## Adjusting pressure in LiZnP (half-Heusler) until the lattice parameter a matches the target

I want to find the pressure at which the lattice parameter a of LiZnP (half-Heusler) reaches 5.5828 Å, within 0.0100 Å, using PBEsol calculations in VASP 6.6.1. My runs have to be done at one of 0, 4, 8 and 12 GPa.

The first run, at 12 GPa, gives 5.4348 Å.

The current value is too low, and pressure usually shortens the lattice parameters. That points me to 8 GPa, which came out at 5.5010 Å.

Drawing a straight line through the last two points puts the target near 3.1 GPa. At 4 GPa, the nearest available, the result is 5.5786 Å.

Good enough: the result is within tolerance, and I made three runs in total.